### Finding the pressure that gives HfTi2Pb3O9 (Cmmm) a chosen mean nearest-neighbour distance

This section describes how I searched for the pressure at which the mean nearest-neighbour distance of HfTi2Pb3O9 (Cmmm) equals 2.0949 Å within 0.0009 Å, with calculations at the r2SCAN level in VASP 6.6.1. Only 0, 2, 4 and 8 GPa can be used as settings.

I started at 0 GPa, which gives 2.0986 Å. At this point the result was too high. It is known that pressure usually brings the atoms closer together, so the next run used 4 GPa and gave 2.0898 Å. A linear estimate from the last two points gives about 1.7 GPa, so I chose the nearest available setting, 2 GPa. This yields 2.0943 Å. This is within the tolerance of the target, so I stopped the search here.